This workflow looks for the biaxial strain in the (001) plane that brings the strain normal to the plane of Ga4Sb2AsP (Cm) to -1.2 %, allowing a deviation of 0.1 %, and answers the question with PBEsol calculations in ABINIT. Runs are possible only at the following settings: -1.6, -0.8, +0.8 and +1.6 %.

The search begins at -1.6 %, where the calculation gives 1.2 %. It is known that a crystal that is stretched in a plane usually gets thinner across it. With the value so far too high, the workflow continues on the side this indicates and calculates +0.8 %, which yields -0.6 %. From the last two points, a linear estimate places the target at roughly +1.60 %. The run at +1.6 %, the closest setting on offer, returns -1.2 %. The value is close enough to the target, and the workflow ends the search at this point.

The following table gathers the runs from the preceding steps, kept in the order in which they were made.

```
strain (%),normal strain (%)
-1.6,1.2
0.8,-0.6
1.6,-1.2
```